Finding the right biaxial strain in the (0001) plane for a chosen volume per atom in Ti3Ta5C4 (P3m1)

Calculations with PBE, run in GPAW 26.7.0, are used to find the biaxial strain in the (0001) plane that brings the volume per atom of Ti3Ta5C4 (P3m1) to 13.343 Å³, allowing 0.030 Å³ either way. The choice is limited, as the calculations can be carried out only at -3, -2, -1 and 0 %.

A first calculation at 0 % comes out at 13.539 Å³. So far the value is too high. Since stretching a crystal usually gives it more volume, the next setting to try is -2 %, which gives 13.152 Å³. A linear estimate from the last two runs points to roughly -1.0 %, so the next run is at -1 %, the nearest available, giving 13.345 Å³. That lies within the tolerance, and no further runs are needed.